The minimum direct gap of Bi2S3 (R-3m) was to be brought to 0.64 eV, within 0.01 eV, by choosing the biaxial strain in the (0001) plane. Each run used vdW-DF-cx in Quantum ESPRESSO 7.5. The crystal structures had been relaxed with r2SCAN+D3(BJ) before these calculations. Runs were possible only at -1.5, -0.75, 0, +0.75 and +1.5 %.

Run 1 was made at -0.75 % and gave 0.73 eV.
Too high, but one point did not fix the direction. A second run at +0.75 % gave 0.63 eV.
As this lay within the tolerance, the search stopped here, having used two runs.